Finding the pressure that gives TiNiSi4 (Amm2) its target density

At which pressure does the density of TiNiSi4 (Amm2) hit 4.557 g/cm³, within 0.010 g/cm³? We find out by running PBE calculations in VASP. The settings available for runs are 0, 2, 4 and 8 GPa, and only those.

We start at 0 GPa and get 4.478 g/cm³.

So far the result is too low. We know that pressure raises the density, so that points to 2 GPa as the next setting. It gives 4.555 g/cm³. Good enough: it is inside the tolerance band around 4.557 g/cm³, so no further runs are needed.